## Solution: choosing the biaxial strain in the (001) plane that gives Zr2SO3 (Pmm2) its wanted mean nearest-neighbour distance

The task is to find the biaxial strain in the (001) plane at which Zr2SO3 (Pmm2) has a mean nearest-neighbour distance of 2.1011 Å, within 0.0010 Å. The runs use PBE in VASP 6.6.1. At settings other than -2, -1, 0, +1 and +2 %, no runs are possible.

Run one is made at -2 % and gives 2.0878 Å. Here the value is too low. It is known that stretching a crystal usually moves its atoms apart, so 0 % is chosen next. The run gives 2.1016 Å. That result is close enough to the target of 2.1011 Å, and the search stops after two runs.